# Search over pressure for a target lattice parameter b in Ta5NbN6 (Cm)

Calculations with r2SCAN in VASP 6.6.1 determine at which pressure the lattice parameter b of Ta5NbN6 (Cm) comes to 5.775 Å within 0.005 Å. The available settings are limited to 0, 5, 10 and 20 GPa.

A first run at 0 GPa gives a value of 5.823 Å. The current value is too high. Since pressure usually shortens the lattice parameters, the next run uses 10 GPa and gives 5.773 Å. This value is within the tolerance, which ends the search.